Finding the biaxial strain in the (001) plane that gives TiTaO4 (P-42_1m) the volume per atom we want

Suppose we want the volume per atom of TiTaO4 (P-42_1m) to be 11.09 Å³, give or take 0.01 Å³. What biaxial strain in the (001) plane is needed? Calculations with AM05, using VASP, will tell us. We are limited to a fixed set of settings here, namely -2.25, -1.5, -0.75 and 0 %, so no other values can be chosen.

The first run, at 0 %, gives 11.18 Å³.

With the value currently too high, we can use the fact that stretching a crystal usually gives it more volume. This points us to −1.5 %, which gives 11.00 Å³.

Using a linear estimate based on the last two runs, the target should lie at about −0.75 %. We try −0.75 %, the nearest available setting, which gives 11.09 Å³.

The result is close enough to the target value of 11.09 Å³, so no further runs are needed.